# Looking through crystals that contain germanium for a given minimum direct gap

Our task is to find, among 11 crystals that contain germanium, a crystal with a minimum direct gap of 0.933 eV, within 0.100 eV. Each candidate gets its own r2SCAN calculation in GPAW.

Earlier calculations already give the volume per atom of each candidate, so we list them here.

| candidate | structure | volume per atom (Å³) |
|---|---|---|
| GeClF | P4/nmm | 17.247 |
| TiGeO4 | Pnc2 | 9.716 |
| SiGeO4 | P312 | 16.520 |
| Ge5SnTeSe5 | P3m1 | 24.898 |
| RbGeIBr2 | P4/mmm | 35.559 |
| Si2Ge | Imm2 | 21.023 |
| GeTe | R3m | 27.639 |
| Hg2GeSe4 | I-4 | 27.237 |
| SiGe2 | C2/c | 21.901 |
| Si2GeSn | R3m | 24.284 |
| SiGe9 | Imm2 | 22.577 |

Among crystals that contain germanium, a larger volume per atom mostly goes with a smaller minimum direct gap, judging by earlier results. That guides our choice here.

We begin with Ge5SnTeSe5 and get 0.593 eV.

Too low. We move to a smaller volume per atom and take SiGe9, whose volume per atom is 22.577 Å³. It gives 0.679 eV.

The linear estimate from our last two results points to a volume per atom of about 15.722 Å³. We take SiGeO4, nearest at 16.520 Å³, and get 5.026 eV.

If we draw a straight line through the last two points, the target sits near a volume per atom of 22.223 Å³. The closest remaining candidate is SiGe2, at 21.901 Å³, and it gives 0.880 eV.

This crystal fits 0.933 eV, and the search ends here after four runs.